To find which of 11 crystals that contain tellurium reaches a band gap of 0.258 eV to within 0.030 eV, candidates were calculated in turn using rSCAN as implemented in GPAW 26.7.0. Before the calculations, the structures were relaxed with PBEsol. The table below gives the known mean atomic mass of every candidate.

| candidate | structure | mean atomic mass (u) |
|---|---|---|
| MgNiTe4 | P2_1/c | 98.9 |
| In4TeSeS2 | Pm | 91.2 |
| AlCuTe2 | P3m1 | 86.4 |
| PbTe | CsCl type | 167.4 |
| Zn3Te2S | P3m1 | 80.6 |
| Zr6FeTe2 | P-62m | 95.4 |
| Y3AgTeSeS3 | P-6 | 75.3 |
| FeTeSe | Pmn2_1 | 87.5 |
| SnPbTeSe | P4/mmm | 133.1 |
| Pd4Te3SeS4 | P1 | 84.6 |
| InCuTe2 | I-42d | 108.4 |

Earlier results for crystals that contain tellurium show that those with a higher mean atomic mass mostly have a smaller band gap, and this trend guided the choice.

For SnPbTeSe, the first crystal calculated, the band gap is 0.000 eV.

The value being too low, the search turns to MgNiTe4, which has a lower mean atomic mass (98.9 u). Its calculated value is 0.000 eV.

This is too low, so a crystal with a lower mean atomic mass is taken next: AlCuTe2, with a mean atomic mass of 86.4 u. It gives 0.000 eV.

Too low a value calls for a lower mean atomic mass, so Y3AgTeSeS3, with 75.3 u, follows and gives 1.904 eV.

Drawing a straight line through the last two points suggests a mean atomic mass of roughly 84.9 u, and Pd4Te3SeS4, at 84.6 u, is the closest candidate left. Its value is 0.489 eV.

The search ended without a match. Taken together, the results and the rule that guided the search place the sought crystal at a mean atomic mass between 84.6 u and 86.4 u, yet none of the remaining candidates falls within that interval. The closest value obtained was that of Pd4Te3SeS4, at 0.489 eV.